Runs with PBEsol+U in SIESTA determine the biaxial strain in the (100) plane at which TiSiO4 (P2) has a band gap of 4.38 eV, within 0.01 eV. A separate method, PBEsol, supplies the relaxed crystal structures used here. Only the settings -3, -1.5, 0, +1.5 and +3 % are available for this search.

At −3 %, the first calculation gives 4.41 eV. The first result, from a setting at the end of the range, lies above the target. The remaining settings all lie on one side, and the search picks 0 % from them. This run returns 4.32 eV. The last two runs, joined by a straight line, point to about −2.0 %. The search takes −1.5 %, the nearest available, and obtains 4.38 eV. The value falls within the tolerance of the target, which ends the search.